The maximum zone-centre phonon frequency without LO shift should be 191 cm⁻¹, within 20 cm⁻¹. Candidates: 11 crystals that contain iron, calculated in turn with SevenNet-0 in SevenNet 0.13.0.

Each candidate's mean atomic mass is known in advance, as follows:

```
candidate	structure	mean atomic mass (u)
Ca2FeSbO6	P4/mmm	35.38
Fe2Ni5Pt	Pmmm	75.03
KSrFe4As4	C2/m	64.98
KZr2FeO6	Amm2	37.34
Fe2Co3Pd3	R-3m	75.97
FeNi5O6	C2/m	37.11
LaZrFe4Si4	C2/m	56.59
Fe8Ni3Cu	P-3m1	57.20
Fe3CoNi2	C2/m	57.31
FePd2Pt	F-43m	115.94
Fe7PdPt8	Cmmm	128.62
```

Earlier results for crystals that contain iron show that those with a higher mean atomic mass mostly have a lower maximum zone-centre phonon frequency without LO shift. This guides the choice of the next candidate.

Starting with Ca2FeSbO6: 749 cm⁻¹.

Too high, so a crystal with a higher mean atomic mass is next: FePd2Pt (mean atomic mass 115.94 u). It gives 172 cm⁻¹.

This crystal is the one that was looked for, and the search ends.